Finding the share of As replaced by Sb at which BAs (zinc blende) reaches a target volume per atom

We search for the share of As replaced by Sb at which the volume per atom of BAs (zinc blende) equals 14.8 Å³ within 0.2 Å³, using PBEsol in CP2K. Runs can only be done at 0, 25, 50, 75 and 100 %. Nothing in between is available.

We start at 50 % and obtain 16.0 Å³.

This is too high, and a single run does not show which way to go. A second run at 25 % gives 14.9 Å³.

The target of 14.8 Å³ is met within the tolerance, and the search finishes after two runs.